### Dependence of the lattice parameter a of Te (Pm-3m) on share of Te replaced by S

This section finds the share of Te replaced by S giving Te (Pm-3m) a lattice parameter a of 3.008 Å, within 0.030 Å, using SevenNet-l3i5 calculations in SevenNet. The data set contains runs at 0, 37.5, 75 and 100 % and at no other settings.

At 100 %, the first calculation yields 2.572 Å.

75 % is run second. The first run used an extreme setting and gave too low a value, which leaves only settings on one side. The value for 75 % is 2.729 Å.

Fitting a straight line to the last two results puts the target near 31 %. The run at 37.5 %, the closest available setting, gives 2.999 Å.

That lies within the tolerance, so no further runs are made.